This search looks for a crystal with a density of states near the Fermi level of 0.331 states/eV per atom, within 0.007 states/eV per atom, among 11 crystals of space group C2/m that contain tungsten. Each candidate in turn gets an LAK calculation in VASP 6.6.1. All calculations use structures relaxed beforehand with r2SCAN. Below, each candidate appears with its known mean atomic mass.

| candidate | mean atomic mass (u) |
|---|---|
| Ag3W5 | 155.4 |
| W3Mo2 | 148.7 |
| TiAl6W | 49.2 |
| ZrHf2WC4 | 85.0 |
| WP2 | 81.9 |
| ZrAlW2C4 | 66.7 |
| ZrHfW2C4 | 85.7 |
| NbW6 | 170.8 |
| ZrTiW2C4 | 69.4 |
| WAs2 | 111.2 |
| Nb4W2C3 | 86.1 |

For crystals of space group C2/m that contain tungsten, earlier results indicate that the mean atomic mass and the density of states near the Fermi level mostly rise together. The search therefore picks candidates by their mean atomic mass.

The search begins with Ag3W5. Its density of states near the Fermi level comes out at 0.636 states/eV per atom. Since the value is too high, the next choice is TiAl6W, with a lower mean atomic mass of 49.2 u. The calculation returns 0.181 states/eV per atom. The last two results suggest, by a linear estimate, a mean atomic mass of about 84.2 u, so the next candidate is ZrHf2WC4 (85.0 u). Its result is 0.277 states/eV per atom. Joining the last two results by a straight line gives a mean atomic mass of roughly 105.1 u. We take WAs2 (111.2 u), the nearest candidate left, and obtain 0.331 states/eV per atom. The search therefore ends with this crystal as the one sought.